### Finding the biaxial strain in the (0001) plane that gives GaIn3Se3S (P3m1) a chosen minimum direct gap

For GaIn3Se3S (P3m1), the minimum direct gap should reach 1.044 eV, within 0.030 eV. The biaxial strain in the (0001) plane needed is found with r2SCAN+D3(BJ) in VASP. Relaxation of the structures was done separately, with PBE+D3(BJ). The choice is limited to -1.5, -0.75, 0, +0.75 and +1.5 %, since runs are possible only there.

Starting at 0 %, the value is 0.873 eV. This is too low, and one run does not show which way to go, so a second run follows at +1.5 %. It gives 0.582 eV. The last two runs, joined by a straight line, point to about −0.88 %. At −0.75 %, the nearest available setting, the value is 1.023 eV. That lies close enough to the target of 1.044 eV, and the search stops here.

The following table gives every run in the sequence in which it was carried out.

\begin{tabular}{lr}
\hline
strain (\%) & minimum direct gap (eV) \\
\hline
0 & 0.873 \\
1.5 & 0.582 \\
-0.75 & 1.023 \\
\hline
\end{tabular}